The question was which of 13 crystals of space group R3m has an effective electron mass of 0.30 mₑ, within 0.04 mₑ. I calculated the effective electron mass one candidate at a time with PBE in GPAW.

Here is the minimum direct gap for each candidate, taken from earlier calculations:

```json
[
  {"candidate": "Nb2MnCoSb2", "minimum direct gap (eV)": 0.3},
  {"candidate": "HfSi2GeO8", "minimum direct gap (eV)": 3.8},
  {"candidate": "MgPbTeSe", "minimum direct gap (eV)": 0.9},
  {"candidate": "HfTiPb2O6", "minimum direct gap (eV)": 2.8},
  {"candidate": "AlAuAsCl", "minimum direct gap (eV)": 0.9},
  {"candidate": "Li2Zn2AsP", "minimum direct gap (eV)": 0.9},
  {"candidate": "Hf2NiPtSn2", "minimum direct gap (eV)": 1.1},
  {"candidate": "HfTiC2", "minimum direct gap (eV)": 0.4},
  {"candidate": "Sr2ClF3", "minimum direct gap (eV)": 5.8},
  {"candidate": "BaSnO2", "minimum direct gap (eV)": 2.4},
  {"candidate": "Si4GeC5", "minimum direct gap (eV)": 3.1},
  {"candidate": "InAlN2", "minimum direct gap (eV)": 0.8},
  {"candidate": "ScTaPd2Pb2", "minimum direct gap (eV)": 1.0}
]
```

Earlier results for crystals of space group R3m show that those with a larger minimum direct gap mostly have a larger effective electron mass as well, so I used that to guide the choice.

I started with ScTaPd2Pb2, which gave 0.75 mₑ.

The value was above the target. Going to a smaller minimum direct gap meant HfTiC2, at 0.4 eV, which gave 0.52 mₑ.

To bring the value down, I chose Nb2MnCoSb2, with a smaller minimum direct gap of 0.3 eV, and it gave 0.30 mₑ.

So the answer is Nb2MnCoSb2, at 0.30 mₑ. It took three runs.